Screening of crystals of space group P6_3/mmc for a target mean nearest-neighbour distance

Which of 11 crystals of space group P6_3/mmc has a mean nearest-neighbour distance of 2.1080 Å, within 0.0400 Å, is determined by calculating the mean nearest-neighbour distance for one candidate at a time with MACE-MPA-0 in MACE 0.3.16. For every candidate, the mean atomic mass is available in advance, as listed here.

```
candidate   mean atomic mass (u)
InNi2                      77.40
Ti3C2                      33.52
MgCu2Si                    44.87
CsNiCl3                    59.59
Ba3CaTa2O9                 63.86
ScNb2                      76.92
BaLiPdH3                   42.29
AuSn                      157.84
KLiTe2                     75.31
BaZrTe3                   122.27
ScAl3C3                    23.13
```

The choice is guided by earlier results for crystals of space group P6_3/mmc, in which a higher mean atomic mass mostly came with a larger mean nearest-neighbour distance. The search starts with AuSn, which gives 2.7837 Å. With the result too high, ScNb2 is calculated next, as its mean atomic mass of 76.92 u is lower. The value obtained is 2.8185 Å. For ScNb2, the result departs from the target, against the expected tendency. This shows that more than the mean atomic mass is involved. The search proceeds. A lower mean atomic mass is sought because the last value is too high. The candidate ScAl3C3 (23.13 u) is taken and gives 2.0656 Å. From a straight line through the two most recent points, a mean atomic mass of about 26.16 u is expected to meet the target. Among those left, Ti3C2 (33.52 u) is nearest, and its result is 2.0988 Å. This result is close enough to 2.1080 Å, and the crystal is taken as the one sought. In total, four runs were made.